# On the biaxial strain in the (001) plane required for a given density of Sc3Ga2N5 (I4/mmm)

This section seeks the biaxial strain in the (001) plane that brings the density of Sc3Ga2N5 (I4/mmm) to 5.299 g/cm³ within 0.020 g/cm³, using a series of PBE calculations in the unnamed plane-wave code. The set of settings at which calculations were possible is limited to -2.4, -1.2, 0, +1.2 and +2.4 %.

A first run is made at 0 %, giving 5.237 g/cm³.

The search has so far produced a value that is too low. As stretching a crystal usually lowers its density, the next run is made at -2.4 %, which returns 5.388 g/cm³.

The last two results, joined by a straight line, indicate a setting of about -1.0 %. The next run uses the closest available value, -1.2 %, and gives 5.312 g/cm³.

With this result inside the tolerance, the search is complete after three runs.

The following table gathers the runs described in this section, listed in the order in which they were performed.

\begin{tabular}{lr}
\hline
strain (\%) & density (g/cm³) \\
\hline
0 & 5.237 \\
-2.4 & 5.388 \\
-1.2 & 5.312 \\
\hline
\end{tabular}